At which biaxial strain in the (0001) plane does the density of Cd2I3Cl (R-3m) come to 5.271 g/cm³, within a tolerance of 0.010 g/cm³? This is established through calculations with vdW-DF-cx using SIESTA. Results can be obtained at -0.8, 0, +0.8 and +1.6 %, and at no other settings.

The first run, at 0 %, gives 5.290 g/cm³. The result so far is too high. The relation that stretching a crystal usually lowers its density determines the side on which the search continues, and the calculation at +0.8 % yields 5.242 g/cm³. Between the neighbouring settings 0 % and +0.8 % the computed value passes through the target of 5.271 g/cm³, but neither calculation comes within the tolerance. The best available result is that of 0 %, at 5.290 g/cm³, while a linear estimate between the two places the target near +0.32 %.